Reaching a set lattice parameter a in InSn (Cmme) by varying the pressure

I looked for the pressure at which the lattice parameter a of InSn (Cmme) hits 4.6202 Å (tolerance 0.0030 Å), using rev-vdW-DF2 in CP2K. Runs are only available at 0, 0.5, 1 and 1.5 GPa.

Starting at 0 GPa: 4.6403 Å.

Pressure usually shortens the lattice parameters. With the current value too high, that points to 0.5 GPa, and the run there gives 4.6192 Å.

This is within the tolerance, and the search is done.